Question: for which share of Se replaced by S is the lattice parameter c of Ga2TeSe2 (I4_1md) equal to 10.24 Å, within 0.03 Å? I settle it with calculations at the r2SCAN level in the unnamed code. The settings available to me are 0, 25, 50, 75 and 100 %, and nothing in between.

At 50 % I obtain 10.53 Å.

Too high. I need a second run to see which way to move, and at 75 % I obtain 10.38 Å.

A linear estimate from the last two runs puts the target at about 98 %. I use the nearest setting, 100 %, and obtain 10.23 Å.

With this I have met the target of 10.24 Å after three runs.